A target work function among films that contain silicon

The search covers 10 films that contain silicon. Target: a work function of 4.833 eV, within 0.020 eV. Each candidate is calculated in turn, with PBEsol in GPAW 26.7.0. Earlier calculations give the mean nearest-neighbour distance of each candidate:

| candidate | crystal structure | film | mean nearest-neighbour distance (Å) |
|---|---|---|---|
| MoSi2(110) | I4/mmm | 11.3 Å | 2.55 |
| NiSi(100) | Pmmn | 8.9 Å | 2.30 |
| WMoSi4(001) | I4_1/amd | 3.9 Å | 2.50 |
| ScHfSi(11-20) | P6_3/mmc | 4.7 Å | 2.83 |
| HfNiSiGe(100) | Pmn2_1 | 3.9 Å | 2.41 |
| Si5Ge3C2(100) | Imm2 | 7.0 Å | 2.07 |
| CoIrSi2(100) | P2_1 | 9.1 Å | 2.31 |
| Pt4Si2GeSn(001) | – | 7 Å, Sn at the surface | 2.43 |
| TiCoSiGe(100) | Pmn2_1 | 3.8 Å | 2.35 |
| WSiC2(11-20) | R3m | 9.3 Å | 1.90 |

For films that contain silicon, mean nearest-neighbour distance and work function tend to move in opposite directions. Earlier results show a larger mean nearest-neighbour distance mostly paired with a smaller work function. This steers the choice.

1. MoSi2(110) is calculated first. It gives 4.245 eV.
2. Too low. NiSi(100), with a smaller mean nearest-neighbour distance of 2.30 Å, comes next. It yields 4.838 eV.

The result matches 4.833 eV. This crystal is the answer.